Locating a prescribed formation energy within crystals that contain rhenium

We seek, among 12 crystals that contain rhenium, a crystal whose formation energy is -0.3579 eV/atom, to within 0.0200 eV/atom. Candidates are calculated one after another with PET-OMAD-S in UPET 0.3.1. The mean atomic mass of every candidate is already known. The table lists it.

| candidate | structure | mean atomic mass (u) |
|---|---|---|
| ReWP2 | Pmm2 | 108.00 |
| Re2Si | I4/mmm | 133.50 |
| TiRe | Cmmm | 117.04 |
| VAlRe2 | F-43m | 112.59 |
| Ta2ReMoP4 | Pmm2 | 95.99 |
| ReB2 | P6_3/mmc | 69.28 |
| ReW6Mo | P2/m | 173.15 |
| Re2Pb | I4/mmm | 193.21 |
| Re3Mo | P-6m2 | 163.65 |
| ZrVRe | Imma | 109.46 |
| TaNbRe2Si8 | P-1 | 72.58 |
| Re2B | I4/mcm | 127.74 |

Among crystals that contain rhenium, a higher mean atomic mass has mostly gone with a higher formation energy in earlier results. The search uses this to choose among the candidates.

Starting with Re2Si, we obtain -0.2847 eV/atom. Since the value is too high, the next candidate should have a lower mean atomic mass. For Re2B (127.74 u), the result is -0.1841 eV/atom. For Re2B, the value moved the wrong way. So the mean atomic mass does not decide the matter alone. The search proceeds. The next candidate, ZrVRe, has a lower mean atomic mass of 109.46 u, since the last result was too high. It gives -0.3106 eV/atom. A linear estimate gives a mean atomic mass of about 102.62 u for the target. Of the candidates left, ReWP2 lies closest, at 108.00 u. It gives -0.3465 eV/atom. With -0.3465 eV/atom, ReWP2 lies within the tolerance. The search ends after four runs.